Calculations with LDA, performed in GPAW, are used to find the share of S replaced by Te at which TiSeS (single layer) has a lattice parameter a of 3.3784 Å, allowing a deviation of 0.0080 Å. Calculations are available only at the settings 0, 33.3, 66.7 and 100 %.

Starting at 100 %, the calculation produces 3.5309 Å. First run: extreme setting, value too high. Only the settings on one side remain, so 33.3 % comes next. Result: 3.4220 Å. From the last two runs, a linear estimate puts the target at roughly 7 %. At 0 %, the nearest setting available, the result is 3.3782 Å. This meets the target of 3.3784 Å within the tolerance, and the search concludes after three runs.